Candidates from 12 films with (010) faces that contain germanium are calculated one by one with PBE in Quantum ESPRESSO 7.5 until one has a work function of 4.290 eV within 0.050 eV. From earlier calculations, the candidates have the following mean nearest-neighbour distances.

```
candidate,crystal structure,film,mean nearest-neighbour distance (Å)
CoCuSiGe(010),Pmn2_1,16.9 Å,2.3381
ZrGe(010),Pnma,5.9 Å,2.6491
Ni2SiGe(010),P2_1/m,6.9 Å,2.2873
NiPdSiGe(010),Pmc2_1,6.1 Å,2.3728
PtIrGe2(010),Pmc2_1,12.5 Å,2.4645
SrZrAl2Ge2(010),Imm2,4.2 Å,2.6701
Pd2Pt4Ge3(010),Amm2,5.8 Å,2.5077
TiTaSiGe(010),Cm,5.3 Å,2.5152
Pt2SiGe(010),–,"12 Å, Ge at the surface",2.4203
NiPtSiGe(010),P2_1/m,3.6 Å,2.2941
RbRu2Ge2(010),Fddd,8.0 Å,2.6041
GeSn(010),Fmmm,5.5 Å,2.6861
```

Among films with (010) faces that contain germanium, a larger mean nearest-neighbour distance has mostly gone with a smaller work function in earlier results. The choice is guided by this.

For the first candidate, ZrGe(010), the work function is 3.687 eV. Being too low, the result calls for a smaller mean nearest-neighbour distance. Pd2Pt4Ge3(010), with 2.5077 Å, gives 4.719 eV. The straight line through the last two results reaches the target near a mean nearest-neighbour distance of 2.5665 Å. The nearest candidate left is RbRu2Ge2(010) (2.6041 Å), with 3.516 eV. Linearly, the last two results point to a mean nearest-neighbour distance of about 2.5421 Å. Among the remaining candidates, TiTaSiGe(010) (2.5152 Å) is closest. It gives 4.311 eV. This result is within tolerance of the target, so this is the crystal sought.